This study addressed the biaxial strain in the (110) plane required for a density of 2.254 g/cm³ in AlP (zinc blende), within 0.007 g/cm³. The density was calculated with GFN1-xTB using tblite. Only the settings -2.4, -1.2, 0, +1.2 and +2.4 % were available for the calculations.

A first calculation was performed at 0 % and yielded 2.239 g/cm³.

It is known that stretching a crystal usually lowers its density. As the current value was too low, -2.4 % was tried next and yielded 2.310 g/cm³.

Because the target lay between the results at -2.4 % and 0 %, the search continued at -1.2 %, which gave 2.275 g/cm³.

Between -1.2 % and 0 %, two adjacent settings, the result crossed the target of 2.254 g/cm³ without either value falling within the tolerance. The nearest result, 2.239 g/cm³, was obtained with 0 %. By linear interpolation, the target corresponded to about -0.5 %.

All runs described above are listed below in the order in which they were carried out.

```
strain (%),density (g/cm³)
0,2.239
-2.4,2.310
-1.2,2.275
```